Selecting from crystals that contain sulfur by effective hole mass

This example searches 9 crystals that contain sulfur for an effective hole mass of 0.503 mₑ, within 0.010 mₑ. Using VASP 6.6.1 with PBEsol, we calculate the candidates one by one. We begin with what is already known. Earlier calculations provide the band gap for every candidate, and these values are collected here.

| candidate | band gap (eV) |
|---|---|
| ScBiSO2 (I4mm) | 1.662 |
| HfS2 (Fd-3m) | 0.409 |
| Zn2Sn2SeS3 (P3m1) | 0.568 |
| Zn3Si2GeC3S3 (P31m) | 1.333 |
| MgZn2TeS2 (P3m1) | 0.457 |
| Sc2ZnS4 (spinel) | 0.379 |
| Zn6Cd2TeSeS6 (Pm) | 0.554 |
| Mg2GeS2O2 (Cm) | 1.041 |
| Sr3SO2 (P-3m1) | 2.110 |

Since earlier results for crystals that contain sulfur show that a larger band gap mostly goes with a larger effective hole mass, we can use the band gap to guide the choice.

The first candidate is ScBiSO2, with an effective hole mass of 0.642 mₑ. This is too high, so a crystal with a smaller band gap comes next: Mg2GeS2O2, with 1.041 eV. It gives 0.583 mₑ. This is above the target. A smaller band gap should help. Zn2Sn2SeS3 has a band gap of 0.568 eV, and its result is 0.500 mₑ. This matches the target within the tolerance, so this crystal is the one we were looking for.